One at a time, 14 crystals of the Cu3Au type are calculated with PBEsol in the unnamed plane-wave code until one has a maximum zone-centre phonon frequency without LO shift of 171.9 cm⁻¹, within 6.0 cm⁻¹.

Each candidate comes with a known mean atomic mass, listed below.

| candidate | mean atomic mass (u) |
|---|---|
| Cu3Pd | 74.3 |
| LiAl3 | 22.0 |
| Co3Pt | 93.0 |
| Ni3Pd | 70.6 |
| LiIn3 | 87.8 |
| NbPt3 | 169.5 |
| LuPt3 | 190.1 |
| LiGa3 | 54.0 |
| Fe3Au | 91.1 |
| PdIr3 | 170.8 |
| FePt3 | 160.3 |
| Ga3Rh | 78.0 |
| FeCu3 | 61.6 |
| InNi3 | 72.7 |

Earlier results for crystals of the Cu3Au type show that those with a higher mean atomic mass mostly have lower values of maximum zone-centre phonon frequency without LO shift. This guides the choice. First comes Ni3Pd, which gives 277.3 cm⁻¹. The value is too high, so NbPt3 is tried next for its higher mean atomic mass of 169.5 u. It gives 170.3 cm⁻¹. The search therefore ends here with the crystal sought.